Task: among 12 crystals that contain aluminium, find one with a formation energy of -1.15 eV/atom, within 0.04 eV/atom. I compute one candidate at a time, using PET-OMat-S+D3(BJ) in UPET. From previous calculations, the candidates have the following mean nearest-neighbour distances:

```
candidate      structure  mean nearest-neighbour distance (Å)
AlB7N8              Cmm2                               1.4706
GdScAlN3            Imm2                               2.1521
AlAgHg2Te4         I-42m                               2.6973
SrAlGaSe4         P4/nbm                               2.5324
AlGaSbAs             R3m                               2.5161
AlGa6InSb6As2       Imm2                               2.5934
AlIn3Sb3As           R3m                               2.6411
AlInSbP               Cm                               2.4864
AlGa2InSe4          P3m1                               2.5169
AlGa2BN4              Pm                               1.7429
AlGaIn2P4          P-42m                               2.4163
Al8Te2Se3S3         P3m1                               2.4550
```

Previous results for crystals that contain aluminium link mean nearest-neighbour distance and formation energy. Those with a larger mean nearest-neighbour distance mostly have a higher formation energy, and I choose on that basis.

First candidate: AlGa6InSb6As2. Result: -0.08 eV/atom. Too high. Moving to a smaller mean nearest-neighbour distance, the next choice is AlGa2BN4 (1.7429 Å), which yields -0.83 eV/atom. The result is above the target, so the next pick has a smaller mean nearest-neighbour distance. That is AlB7N8, with 1.4706 Å, and it gives -1.17 eV/atom. That is the crystal sought. I needed three runs to find it.